### A search for maximum atomic spin moment among crystals of space group I4mm

Which of 11 crystals of space group I4mm has a maximum atomic spin moment of 2.9 μB, within 0.1 μB? The maximum atomic spin moment is calculated with r2SCAN in VASP 6.6.1, one candidate at a time. Before these calculations, the crystal structures were relaxed with PBE. Each candidate's density of states near the Fermi level is available from earlier work, summarised here:

| candidate | DOS within 0.2 eV of the Fermi level (states/eV per atom) |
|---|---|
| LaNdCuO4 | 0.7 |
| NaLuVO4 | 0.5 |
| MnFeCo | 0.7 |
| PrInPdO4 | 1.2 |
| K2OsBrCl5 | 0.5 |
| FeCoNi | 0.8 |
| Nb2VCN2 | 0.5 |
| NaLaVO4 | 0.5 |
| SmCuBiO4 | 0.7 |
| K2OsI5Br | 0.3 |
| CoNiCu | 0.7 |

Among crystals of space group I4mm, a higher density of states near the Fermi level has mostly gone with a larger maximum atomic spin moment in earlier results. That is used here to pick candidates.

1. For the first candidate, NaLuVO4, the calculated maximum atomic spin moment is 1.0 μB.
2. Too low, so the next pick has a higher density of states near the Fermi level. That is FeCoNi, at 0.8 states/eV per atom, and it comes out at 2.9 μB.

That matches 2.9 μB closely enough, so this crystal is the one.